## A search for a given band gap among sheets that contain sulfur

We search 10 sheets that contain sulfur for a band gap of 1.94 eV, within 0.08 eV, using r2SCAN+D3(BJ) calculations in VASP 6.6.1, one candidate after another. From earlier calculations, the mean nearest-neighbour distance is already known for each candidate:

| candidate | form | mean nearest-neighbour distance (Å) |
|---|---|---|
| HfS2 | 4 layers | 2.5351 |
| Sn3Se3S2O | single layer | 2.4155 |
| Pt4SeS7 | single layer | 2.3934 |
| Pt2SnSe4S2 | single layer | 2.4651 |
| ZrNbTe2S2 | single layer | 2.6110 |
| HfTaSe2S2 | single layer | 2.5255 |
| WMo3S8 | 2 layers | 2.3998 |
| MoTeS | 4 layers | 2.5188 |
| W2TeS3 | single layer | 2.4548 |
| Sn3SeS2O3 | single layer | 2.2534 |

Earlier results for sheets that contain sulfur show that those with a larger mean nearest-neighbour distance mostly have a smaller band gap, and this guides the choice.

1. Starting with ZrNbTe2S2, the result is 0.00 eV.
2. With the value below the target, WMo3S8 is chosen for its smaller mean nearest-neighbour distance of 2.3998 Å. It yields 1.30 eV.
3. Taking a straight line through the last two points, the target falls at a mean nearest-neighbour distance of about 2.2958 Å. Nearest among the rest is Sn3SeS2O3 at 2.2534 Å, giving 2.23 eV.
4. The result is too high, so the search moves to a larger mean nearest-neighbour distance. For Pt4SeS7, with 2.3934 Å, the value is 1.93 eV.

That is within the tolerance, so this crystal is the answer, found after four runs.